## Screening films that contain lithium for a target electron affinity

Among 11 films that contain lithium, we look for one whose electron affinity is 4.56 eV, give or take 0.10 eV, using PBE in Quantum ESPRESSO to calculate one candidate after another. Earlier calculations supply one number per candidate, the band gap:

| candidate | crystal structure | film | band gap (eV) |
|---|---|---|---|
| Na2LiCo3O6(100) | C2/m | 12.6 Å | 0.64 |
| Li2SnN2(10-11) | P-3m1 | 5.1 Å | 1.13 |
| LiTaO3(0001) | R-3 | 19.3 Å | 4.53 |
| LiSi2N3(110) | Cmc2_1 | 9.2 Å | 3.61 |
| LiAlO2(11-20) | R-3m | 12.7 Å | 3.57 |
| LiInO2(001) | I4_1/amd | 4.8 Å | 0.65 |
| Li2Zn3InN3(110) | – | 10 Å, In at the surface | 0.87 |
| Li2CdSiGe2(11-20) | R3m | 4.3 Å | 0.45 |
| LiBiO3(11-20) | R-3c | 5.5 Å | 0.42 |
| LiMnAsO4(100) | I-4 | 12.4 Å | 1.54 |
| LiBC(11-20) | P6_3/mmc | 6.9 Å | 1.08 |

The search is guided by earlier results for films that contain lithium, in which a larger band gap usually came with a smaller electron affinity.

We begin with Li2Zn3InN3(110). Its electron affinity comes out as 3.24 eV.

That is too low, so the next candidate should have a smaller band gap: LiBiO3(11-20), at 0.42 eV. It gives 6.55 eV.

A straight line through the last two results puts the target at a band gap of about 0.69 eV. Of the crystals left, LiInO2(001) comes nearest, at 0.65 eV, and gives 4.63 eV.

That is close enough to the target to end the search, after three runs, with this crystal.